# Share of Hg replaced by Cd as a control on the band gap of Zn5Hg3S8 (Pm)

Calculations with HSE06@PBE in GPAW serve to locate the share of Hg replaced by Cd at which Zn5Hg3S8 (Pm) reaches a band gap of 2.357 eV, within 0.040 eV. Relaxation of the crystal structures had been done beforehand with LDA. Only the settings 0, 33.3, 66.7 and 100 % were available for the runs.

The search begins at 0 %, with a result of 1.903 eV.
With the first setting already at the limit of the range and its result too low, every remaining candidate lies on one side. Next in line is 66.7 %, with a result of 2.381 eV.
This is within the tolerance, and the search ends after two runs.
For exactly 2.357 eV, interpolation between the runs gives about 63.4 %.